The density of ZrHf3WMoN6 (R3) as a function of biaxial strain in the (0001) plane

Problem: determine the biaxial strain in the (0001) plane that gives ZrHf3WMoN6 (R3) a density of 11.861 g/cm³ ± 0.030 g/cm³. Method: r2SCAN, as run in the unnamed code. The admissible settings are -1.2, 0, +1.2 and +2.4 %, and no values between them are computed.

Starting at 0 %, the calculation gives 12.076 g/cm³.

The current value is too high, and stretching a crystal usually lowers its density. Accordingly, +1.2 % is chosen next. It gives 11.877 g/cm³.

This is within the tolerance, so the search ends.